Target: an effective hole mass of 1.671 mₑ for ZnIn2O4 (Pnma), within 0.010 mₑ. To get there, the strain along [100] under uniaxial stress is changed and each run is calculated in VASP with PBEsol. Calculations are limited to -2.4, -1.2, 0, +1.2 and +2.4 %.

The first setting tried is 0 %, which gives 1.610 mₑ. Since the value is too low and the trend is unknown, a test run follows at −1.2 %: 1.675 mₑ. Close enough to 1.671 mₑ. Stopped after two runs.